The density of CaGaSiH (P3m1) as a function of the biaxial strain in the (0001) plane

Using VASP with r2SCAN, we search for the biaxial strain in the (0001) plane at which the density of CaGaSiH (P3m1) comes to 3.45 g/cm³ within 0.01 g/cm³. We can run calculations at -3, -1.5, 0, +1.5 and +3 %, and at no other settings.

A first calculation at 0 % yields 3.38 g/cm³. It is well established that stretching a crystal usually lowers its density. With the current value too low, the sensible next choice is -3 %, and it yields 3.53 g/cm³. A straight line through the last two runs reaches the target at about -1.4 %. The nearest available setting is -1.5 %, which gives 3.45 g/cm³. This is close enough to the target of 3.45 g/cm³, within the tolerance, and the search ends after three runs.